# The density of Ni3Cu3Sn2 (R-3m) as a function of pressure

The task is to find the pressure at which Ni3Cu3Sn2 (R-3m) has a density of 9.38 g/cm³, to within 0.04 g/cm³. Calculations with PBE, run in GPAW, are used for this. The admissible settings are 0, 4, 8 and 16 GPa, and no values between them are computed.

Starting at 0 GPa, the calculation gives 9.13 g/cm³. The current value is too low, and pressure raises the density. Accordingly, 8 GPa is chosen next. It gives 9.61 g/cm³. A straight line through the last two runs reaches the target at about 4.2 GPa. The nearest available setting is 4 GPa, which gives 9.38 g/cm³. The target is reached within the tolerance after three runs, and the search ends here.